Screening crystals that contain cadmium for a specified band gap

The aim is to identify, among 12 crystals that contain cadmium, a crystal whose band gap is 1.2 eV to within 0.1 eV. Candidates are calculated one after another with mBJ using VASP. The geometries used here were obtained from an earlier relaxation with r2SCAN.

The mean atomic mass, known for all candidates, is given in the table below.

```
candidate          mean atomic mass (u)
Cd4Hg2Se5S (P3m1)                   106
Cd5SeS4 (Imm2)                       77
Zn2Cd3Te5 (Imm2)                    111
TiCd2SnO6 (R3)                       49
MgCdGePbO6 (R3)                      51
Mg5CdTe6 (Cm)                        83
Cd3Hg3SeS5 (P3m1)                    98
BeCdSeS (Pmm2)                       58
Al2CdSe4 (I-4)                       69
Cd2TeSe (P-4m2)                     108
CdPbTe2 (P3m1)                      144
InCdAsS (R3m)                        84
```

For crystals that contain cadmium, earlier results indicate that mean atomic mass and band gap mostly move in opposite directions. Candidates with a higher mean atomic mass are therefore expected to have a smaller band gap.

BeCdSeS is taken first. Its band gap comes out as 2.7 eV. As the result exceeds the target, the next candidate should have a higher mean atomic mass. Cd4Hg2Se5S, with 106 u, yields 1.0 eV. A straight line through the last two results puts the target at a mean atomic mass of about 100 u. Of the remaining candidates, Cd3Hg3SeS5 comes nearest (98 u) and gives 1.1 eV. As the result falls within the tolerance, this crystal is the one the search was for.